Using the chgnet package at the CHGNet 0.3.0 level, we calculate the volume per atom of 11 crystals that contain selenium one at a time until a value of 17.11 Å³, within 0.60 Å³, is found. Known values of the mean atomic mass for all candidates are summarised as follows.

| candidate | structure | mean atomic mass (u) |
|---|---|---|
| SrAl2Se4 | Cccm | 65.4 |
| SrIn2Se4 | Cccm | 90.4 |
| Nb2Se5 | I4/mmm | 83.0 |
| Mg2SeS | P-4m2 | 39.9 |
| K2SeOF4 | Cmcm | 31.1 |
| CuAgHgGeSe4 | Ama2 | 95.1 |
| Ga2CuAgSe4 | I-4 | 78.3 |
| NbVSe4 | Cmmm | 76.6 |
| MnSeO4 | Cmcm | 33.0 |
| Sn5Te3SeS | I4mm | 108.7 |
| Sn8SeS7 | P2/m | 78.3 |

Among crystals that contain selenium, previous calculations show that a higher mean atomic mass generally accompanies a larger volume per atom. The selection is informed by this correlation.

1. Nb2Se5 is calculated first and gives 41.43 Å³.
2. With the value too high, a lower mean atomic mass is sought, and K2SeOF4 (31.1 u) is selected. It returns 17.07 Å³.

This crystal thus satisfies the target, and the search ends after two runs in total.